The number of layers is varied until the band gap of GaSe (P6_3mc) comes to 1.5 eV, within 0.1 eV. The runs use PBE+D3(BJ) in VASP. A run can be set up at 1, 2, 3 and 4 layers, but not at any other setting.

Starting at 4 layers, the calculation gives 1.1 eV. The first result, from a setting at the edge of the range, falls short of the target. What is left lies on one side of that setting. The run with 2 layers follows, and its result is 1.5 eV. That meets the target within the tolerance, so the search finishes with two runs.